At which strain along [100] under uniaxial stress does the Fermi velocity of Sn (I4/mmm) reach 15.739 ×10⁵ m/s, within 0.008 ×10⁵ m/s? We answer this with calculations using SCAN in VASP 6.6.1. Runs are available at -3.6, -2.4, -1.2 and 0 % and at no other settings.

To begin, we try −3.6 %. The result is 15.903 ×10⁵ m/s. The value from the first run, made at the end of the range, is too high. The remaining settings all lie on one side, so −1.2 % comes next. It yields 15.782 ×10⁵ m/s. The straight line through our last two points crosses the target near −0.3 %. Running at 0 %, the closest setting, gives 15.739 ×10⁵ m/s. This lies within the tolerance, so we are done.

It helps to collect all the runs in one place, so the table below gives them in the order they were made.

| strain (%) | mean Fermi velocity (×10⁵ m/s) |
|---|---|
| −3.6 | 15.903 |
| −1.2 | 15.782 |
| 0 | 15.739 |